The transverse strain of Sn2Se3S (P-3m1) should come to −0.55 %, give or take 0.05 %. We vary the strain along [1-100] under uniaxial stress and compute the transverse strain with MACE-MPA-0+D3(BJ) in MACE. We can only run the calculations at -2, -1, +1 and +2 %.

We start at −2 %. The result is 0.51 %. The value so far is too high. Since a crystal that is stretched in one direction usually shrinks across it, the next setting is +1 %. It gives −0.27 %. The linear estimate is about +2.1 %. We use +2 %, the nearest setting, and obtain −0.53 %. The value is close enough. The search ends after three runs.